To see at which pressure RbLiTa2O6 (Fm-3m) attains a lattice parameter a of 8.0340 Å, within 0.0060 Å, we run a sequence of calculations with PET-OMat-S in UPET. The calculations are limited to a fixed set of settings, namely 0, 2.5, 5, 7.5 and 10 GPa, and no values in between are available.

A first run at 10 GPa yields 7.9047 Å. The value so far is too low. Since pressure usually shortens the lattice parameters, the next setting should lie on the side this indicates, and so we take 5 GPa, which gives 7.9639 Å. If we draw a straight line through the last two points, it meets the target near −0.9 GPa. We take 0 GPa, the closest setting we have, and obtain 8.0308 Å. This result is within the tolerance, so the search is finished.